Calculations with r2SCAN in GPAW are used to determine the biaxial strain in the (001) plane at which MgF2 (rutile) has a minimum direct gap of 7.97 eV, to within 0.01 eV. The crystal structures entering these calculations had been relaxed with PBEsol in a prior step. No settings other than -1, -0.5, 0, +0.5 and +1 % were considered in the runs.

Starting at 0 %, the result is 8.04 eV.

As the result is too high and the direction of change is not yet known, a second calculation at +0.5 % follows, giving 8.01 eV.

A straight line through the last two runs reaches the target at about +1.17 %. The nearest available setting is +1 %, which gives 7.97 eV.

That result is close enough to the target, so no further runs are needed. In total the search took three runs.